From a set of 12 crystals that contain lutetium, a crystal with a volume per atom of 12.409 Å³ (tolerance 0.300 Å³) is sought. The calculations are carried out with PBEsol in the unnamed code, for one candidate at a time.

The mean atomic mass of each candidate is already known and is listed below.

```
candidate         mean atomic mass (u)
La2LuScO6 (P3m1)                  59.4
RbLuTe2 (I4/mcm)                 128.9
LuS (rock salt)                  103.5
LuYO3 (Cm)                        62.4
KLuMgH6 (P3m1)                    27.2
LuYO3 (C2/m)                      62.4
LuScMn4O8 (C2/m)                  40.5
LuYSc2O6 (Imm2)                   45.0
Lu2Zn17 (R-3m)                    76.9
LuAl2GaO6 (Cm)                    39.5
LaLu3O6 (P3m1)                    76.0
DyLuZn17 (R3m)                    76.3
```

The search is guided by earlier results for crystals that contain lutetium: in these, a higher mean atomic mass is mostly accompanied by a larger volume per atom.

For the first candidate, KLuMgH6, the calculation yields 9.994 Å³. Too low. The search turns to LuAl2GaO6, whose mean atomic mass of 39.5 u is higher, and finds 10.834 Å³. This lies below the target. With its higher mean atomic mass of 45.0 u, LuYSc2O6 is calculated next and gives 12.207 Å³. This is close enough to the target of 12.409 Å³, and the search concludes with this crystal after three runs.